# Share of Hf replaced by Re as a means of setting the mean nearest-neighbour distance of HfSeS (single layer)

We determine the share of Hf replaced by Re at which the mean nearest-neighbour distance of HfSeS (single layer) reaches 2.4440 Å to within 0.0050 Å, using PBEsol calculations in VASP. The settings considered here are limited to 0, 33.3, 66.7 and 100 %.

The search begins at 33.3 %, where the value is 2.4585 Å. The value is too high. Since one run alone does not show which way to proceed, a further run is made at 66.7 %, which yields 2.4359 Å. The target of 2.4440 Å is bracketed by the neighbouring settings 33.3 % and 66.7 %, but both results lie outside the tolerance. The best available setting is 66.7 %, which gives 2.4359 Å, and a straight-line interpolation puts the target at approximately 55 %.